Adjusting share of Cl replaced by Br to set the mean nearest-neighbour distance of MgZnCl4 (C2/m)

The aim was a mean nearest-neighbour distance of 2.5019 Å for MgZnCl4 (C2/m), with a tolerance of 0.0080 Å, reached by varying the share of Cl replaced by Br. All runs were done in VASP at the PBE+D3(BJ) level. Runs were available for 0, 37.5, 75 and 100 %, and only for these.

Starting at 100 %, the calculation returned 2.6387 Å. Next came 37.5 %, which gave 2.5166 Å. It was chosen because the first run, made at an extreme setting, had given a value that was too high, leaving settings on one side only. The step had been in the right direction but too short. The next run, at 0 %, went further and gave 2.4785 Å. No setting met the tolerance. The target of 2.5019 Å lay between the results for the neighbouring settings 0 % and 37.5 %, but neither was close enough. The closest was 37.5 %, with 2.5166 Å, and a straight line between the two results reached the target at about 23 %.